For GeTe (R3m), the question is what biaxial strain in the (11-20) plane gives a volume per atom of 26.37 Å³, within 0.05 Å³. Runs at different settings were calculated in GPAW 26.7.0 with PBEsol. Calculations can only be carried out at the following settings: -0.8, 0, +0.8 and +1.6 %.

The search starts at 0 %, where the result is 26.04 Å³.

The current result is too low. From physics it is known that stretching a crystal usually gives it more volume. Following this, the next run used +1.6 % and gave 26.69 Å³.

A straight line through the last two runs reaches the target at about +0.81 %. The nearest setting available is +0.8 %, which gives 26.37 Å³.

The result is within the tolerance, so the search is complete after three runs.

All of these runs are collected in the following table, in the order they were carried out.

| strain (%) | volume per atom (Å³) |
|---|---|
| 0 | 26.04 |
| 1.6 | 26.69 |
| 0.8 | 26.37 |